The objective was a density of 4.28 g/cm³, within 0.20 g/cm³, from one of 12 crystals of two elements. Candidates were calculated one after another in the unnamed plane-wave code with r2SCAN+D3(BJ). The candidates and their known mean atomic mass were as follows.

```
candidate	structure	mean atomic mass (u)
SiO2	P4_12_12	20.0
MgSe	rock salt	51.6
ZrSe2	R3m	83.1
TiO2	Fd-3m	26.6
HgSe	P3_221	139.8
SiTe2	P2_1/c	94.4
TiTe2	R3m	101.0
ZrSe2	CdI2 type	83.1
Ta2S5	C2/c	74.6
BiCl	C2/m	122.2
TiSi2	Immm	34.7
K2S3	Cmc2_1	34.9
```

Previous results for crystals of two elements had shown that a higher mean atomic mass was mostly accompanied by a higher density, and the next pick was based on this. ZrSe2 (R3m) was calculated first. Its density came out at 5.42 g/cm³. The value was above the target. MgSe followed, with a lower mean atomic mass of 51.6 u, and yielded 4.27 g/cm³. The requirement was met, and no further crystals were examined.